To find the biaxial strain in the (001) plane giving HgSe (zinc blende) a volume per atom of 29.41 Å³ (tolerance 0.02 Å³), a series of PBEsol calculations was carried out in VASP. Results can only be obtained for 0, +1.5, +3 and +4.5 %.

The initial calculation, at +3 %, returns 29.35 Å³.

At this stage the result is too low. It is known that stretching a crystal usually gives it more volume, so the search moved to +4.5 %, which gave 29.45 Å³. Neither +3 % nor +4.5 % gives a result within the tolerance, although the target, 29.41 Å³, lies between them. The closer of the pair is +4.5 %, at 29.45 Å³. Interpolating linearly between them gives an estimate of about +3.9 %.